Among 12 films with (11-20) faces that contain selenium, we seek one with an ionisation energy of 5.49 eV within 0.05 eV. The ionisation energy is calculated for one candidate at a time with PBE in the unnamed plane-wave code. The band gap of each candidate, known from earlier calculations, is listed below.

```
candidate            crystal structure    film  band gap (eV)
BeCdTeSe(11-20)                   P3m1   8.3 Å            1.8
Cd2TeSe(11-20)                     R3m   9.1 Å            1.3
ZnHg2SeS2(11-20)                  P3m1   4.2 Å            1.5
Cd3Hg2SeS4(11-20)                  R3m   6.4 Å            1.3
Pb4TeSeS2(11-20)                   R3m  11.0 Å            0.8
ZrCdSeC(11-20)                    P3m1   6.0 Å            1.0
Zn2Hg3Te3Se2(11-20)                R3m   6.7 Å            1.0
Zn3CdSe2S2(11-20)                 P3m1   4.0 Å            2.5
MgZnSeS(11-20)                    P3m1   6.0 Å            2.7
GeSn2Te2Se(11-20)                 P3m1   6.5 Å            0.6
ZnCd3Te2Se2(11-20)                P3m1   8.9 Å            1.5
MgCdSe2(11-20)                     R3m  10.8 Å            1.8
```

Within films with (11-20) faces that contain selenium, a larger band gap has mostly been found together with a higher ionisation energy in previous results, and this observation informs which candidate is examined next. Calculation of the ionisation energy of ZrCdSeC(11-20), the first candidate, gives 3.55 eV. This result is too low, so a crystal with a larger band gap is chosen next: MgZnSeS(11-20), with a band gap of 2.7 eV. It gives 6.09 eV. From a straight line through the last two results, a band gap of about 2.3 eV is expected to meet the target. The remaining candidate nearest to this is Zn3CdSe2S2(11-20), at 2.5 eV, giving 6.01 eV. The result being too high, the search proceeds to BeCdTeSe(11-20), whose band gap of 1.8 eV is smaller. It returns 5.63 eV. The value lies above the target. The next candidate, ZnCd3Te2Se2(11-20), has a smaller band gap of 1.5 eV and gives 5.53 eV. This crystal is therefore the one sought, and the search ends after five runs.